Goal of this workflow: a band gap of 5.197 eV (within 0.006 eV) for K2MgH4 (I4/mmm), reached by adjusting the biaxial strain in the (001) plane. Each run is a PBE0@PBE calculation in GPAW. Structure relaxation was done in an earlier step, using PBEsol. The settings available for a run are 0, +1.2, +2.4 and +3.6 %, and nothing in between.

We start at 0 % and get 5.272 eV. With the first run at the end of the range already too high, every remaining candidate lies on one side. The workflow picks +1.2 % and obtains 5.245 eV. From the last two runs, a linear estimate lands at about +3.3 %. The closest setting we have is +3.6 %. There the value is 5.146 eV. A straight line through the last two runs reaches the target at about +2.4 %. The nearest available setting is +2.4 %, which gives 5.195 eV. This is within the tolerance of the target, so the search stops here.